# Search among crystals that contain hafnium for a given mean nearest-neighbour distance

Target: a mean nearest-neighbour distance of 1.7544 Å, within 0.0300 Å, among 11 crystals that contain hafnium. Candidates are run one by one with vdW-DF-cx in SIESTA.

Each candidate's mean atomic mass is known beforehand, as listed below.

| candidate | mean atomic mass (u) |
|---|---|
| HfPN3 (Amm2) | 50 |
| BaSrHf2O6 (Cmmm) | 68 |
| HfTi2CN2 (I4/mmm) | 52 |
| Hf2TaNbSi4 (Pmmm) | 93 |
| Hf2TiS6 (C2/m) | 66 |
| ZrHfTi2N2 (Pm) | 66 |
| HfWO5 (I4mm) | 63 |
| HfTa3C4 (Pm-3m) | 96 |
| ZrHf2S6 (R-3) | 71 |
| Zr2Hf2CN3 (C2/m) | 74 |
| HfPtSe4 (P2/m) | 115 |

Earlier results for crystals that contain hafnium show that those with a higher mean atomic mass mostly have a larger mean nearest-neighbour distance. This guides the choice here.

First: HfTi2CN2, with a mean nearest-neighbour distance of 2.1195 Å. Too high. Next comes HfPN3, with a lower mean atomic mass of 50 u, giving 1.7449 Å. This is the crystal that was sought, and the search ends.